Which strain along [100] under uniaxial stress gives Ta2O5 (Cmmm) a density of 7.65 g/cm³ within 0.01 g/cm³? Runs with PET-OMAD-S in UPET 0.3.1 answer this. The available settings are limited to -3, -1.5, 0, +1.5 and +3 %.

The first run, at 0 %, gives 7.61 g/cm³. It is known that stretching a crystal usually lowers its density. With the value too low, this favours −3 %, which gives 7.70 g/cm³. By a straight line through the last two runs, the target lies at about −1.3 %. Run at −1.5 %, the nearest available: 7.65 g/cm³. The search is complete after three runs, as this result lies within tolerance.